Biaxial strain in the (001) plane and the volume per atom of V3Fe3Co2 (P-4m2)

Problem: determine the biaxial strain in the (001) plane that gives V3Fe3Co2 (P-4m2) a volume per atom of 11.477 Å³ ± 0.008 Å³. Method: PBEsol, as run in the unnamed code. The admissible settings are -0.5, 0, +0.5 and +1 %, and no values between them are computed.

At 0 %, the starting point, the result is 11.360 Å³. So far the value is too low. It is known that stretching a crystal usually gives it more volume. The search therefore moves to +0.5 %, with the result 11.416 Å³. The last two results, joined by a straight line, meet the target at about +1.04 %. At +1 %, the available setting closest to this, the result is 11.474 Å³. This agrees with the target of 11.477 Å³ to within the tolerance, which ends the search after three runs.